Goal: find which of 11 films that contain antimony has an electron affinity of 4.634 eV, within 0.030 eV. The electron affinity is calculated for one candidate at a time with r2SCAN in GPAW 26.7.0. Geometries come from an earlier relaxation with PBEsol.

From earlier calculations, band gap for each candidate is as follows.

| candidate | crystal structure | film | band gap (eV) |
|---|---|---|---|
| Ga5SbAs4(010) | Imm2 | 10.2 Å | 0.615 |
| Al7Sb2As5(110) | – | 14 Å, Sb at the surface | 0.516 |
| Al2GaSb3(11-20) | – | 9 Å, Sb at the surface | 0.899 |
| In2SbAs(110) | – | 9 Å, Sb at the surface | 0.898 |
| Ga3SbAs2(11-20) | P3m1 | 8.2 Å | 1.091 |
| CoSbS(100) | Pmn2_1 | 3.6 Å | 0.327 |
| Na3Li2Zn5Sb5(100) | – | 11 Å, Li at the surface | 0.362 |
| Ga2BiSb(110) | – | 9 Å, Sb at the surface | 0.472 |
| Al2Ga4Sb3As3(11-20) | – | 8 Å, Sb at the surface | 0.737 |
| In2SbP(11-20) | R3m | 6.6 Å | 0.502 |
| Al4Ga2Bi3Sb3(11-20) | – | 9 Å, Bi at the surface | 0.720 |

In films that contain antimony, band gap is a useful guide, since earlier results mostly pair a larger band gap with a smaller electron affinity.

The first candidate is Ga2BiSb(110). Its electron affinity comes out as 4.134 eV. To raise the result, the next crystal has a smaller band gap: CoSbS(100), at 0.327 eV. Its calculation gives 4.614 eV. Close enough to 4.634 eV, so this crystal is the one looked for.